## Searching crystals that contain mercury for a chosen maximum zone-centre phonon frequency without LO shift

In this example, the question is which of 13 crystals that contain mercury has a maximum zone-centre phonon frequency without LO shift of 1190.39 cm⁻¹, within 40.00 cm⁻¹. We calculate the maximum zone-centre phonon frequency without LO shift for one candidate at a time, using MACE-MPA-0 in MACE.

Before starting, here is the mean atomic mass of each candidate, which is already known.

<table>
<tr><th>candidate</th><th>structure</th><th>mean atomic mass (u)</th></tr>
<tr><td>Zn2HgO3</td><td>P3m1</td><td>63</td></tr>
<tr><td>TiHgB2O6</td><td>R-3</td><td>37</td></tr>
<tr><td>K2HgSnBr6</td><td>P4/mmm</td><td>88</td></tr>
<tr><td>Ca2HgB2O6</td><td>R-3m</td><td>36</td></tr>
<tr><td>HgPt2S3</td><td>P-3m1</td><td>114</td></tr>
<tr><td>Sr2HgB2O6</td><td>R-3m</td><td>45</td></tr>
<tr><td>HgSn3Se4</td><td>R-3m</td><td>109</td></tr>
<tr><td>Zn5HgTeS5</td><td>P3m1</td><td>68</td></tr>
<tr><td>NaAlHg2As2</td><td>Ibam</td><td>100</td></tr>
<tr><td>Zn3HgO4</td><td>P3m1</td><td>58</td></tr>
<tr><td>Ni2HgGe</td><td>Heusler</td><td>98</td></tr>
<tr><td>Ba2HgGeO5</td><td>Pmm2</td><td>70</td></tr>
<tr><td>AgAuHg2</td><td>Heusler</td><td>177</td></tr>
</table>

Among crystals that contain mercury, those with a higher mean atomic mass have mostly shown a lower maximum zone-centre phonon frequency without LO shift in earlier results. That rule guides the choice here.

As a first try, NaAlHg2As2 gives 309.83 cm⁻¹. That falls short, so the next candidate is Ca2HgB2O6, with a lower mean atomic mass of 36 u. Its result is 1177.37 cm⁻¹. Here we have found the crystal we wanted, after two runs.